Which of 11 crystals of three elements has a density of 8.950 g/cm³, within 0.300 g/cm³? The density is calculated with rVV10 in Quantum ESPRESSO 7.5, one candidate at a time. Below, each candidate is listed with its known mean atomic mass.

```
candidate  structure  mean atomic mass (u)
IrOsSe4         P2/m                 116.4
CdCO3           R-3c                  34.5
Ge3SnI8         R-3m                 112.6
In2ICl          Amm2                  98.0
AlBP2          P-6m2                  24.9
W2Se3S          P3m1                 106.1
Rb2CaH4       I4/mmm                  30.7
AlB5N6         P-62m                  13.8
Ge2Bi2Te5      P-3m1                 133.5
TaWSe4         P-3m1                 113.4
Zr3CN2         P-3m1                  52.3
```

Earlier data on crystals of three elements show that the density is mostly higher where the mean atomic mass is higher. This holds for crystals of three elements and directs the search.

1. A first calculation for Zr3CN2 yields 6.840 g/cm³.
2. This is too low, so a crystal with a higher mean atomic mass is next: In2ICl, at 98.0 u. It gives 4.712 g/cm³.
3. In2ICl goes against the rule of thumb and moves away from the target. Other factors than the mean atomic mass play a part, and the search goes on. Since the value is below the target, IrOsSe4 is chosen for its higher mean atomic mass of 116.4 u. Its result is 9.143 g/cm³.

The search ends with this crystal, which meets the target of 8.950 g/cm³ after three runs.